The task is to find, among 11 films with (010) faces, a crystal with an ionisation energy of 5.08 eV. The tolerance is 0.10 eV. The calculations use rSCAN in VASP, one candidate at a time. Before these calculations, the structures were relaxed with another method. That method was PBE.

For each candidate, earlier calculations provide the band gap. The table collects these values.

| candidate | crystal structure | film | band gap (eV) |
|---|---|---|---|
| AlGa2P2N(010) | Cm | 7.3 Å | 2.04 |
| Si3Ge(010) | Imm2 | 19.3 Å, H-capped | 0.65 |
| ZrHfO4(010) | – | 10 Å, O at the surface | 3.77 |
| Y2O3(010) | Pbcn | 11.6 Å | 3.31 |
| Pb5SeS4(010) | C2/m | 6.4 Å | 0.30 |
| Si2GeN4(010) | P2_1/m | 7.5 Å | 1.20 |
| HfO2(010) | Pca2_1 | 10.1 Å | 3.94 |
| ZrHfSeO3(010) | – | 10 Å, Se at the surface | 2.20 |
| Sb2Te2Se(010) | Pm | 14.7 Å | 0.48 |
| TiSiO4(010) | Cmmm | 12.7 Å | 1.42 |
| GeSnTeS(010) | Cm | 8.4 Å | 0.99 |

Earlier results for films with (010) faces show a pattern. Those with a larger band gap mostly have a higher ionisation energy. This guides our choice among them. The first candidate is HfO2(010). Its ionisation energy comes out at 7.46 eV. Since the result is too high, the next candidate has a smaller band gap. It is TiSiO4(010), whose band gap is 1.42 eV. The calculation gives 8.10 eV. Against the rule of thumb, TiSiO4(010) moved the value away from the target. The band gap is therefore not the only thing that matters. The search proceeds. Since the result is too high, the next candidate has a smaller band gap. It is Sb2Te2Se(010), whose band gap is 0.48 eV. The calculation gives 5.09 eV. The result lies within the tolerance. So this is the crystal sought.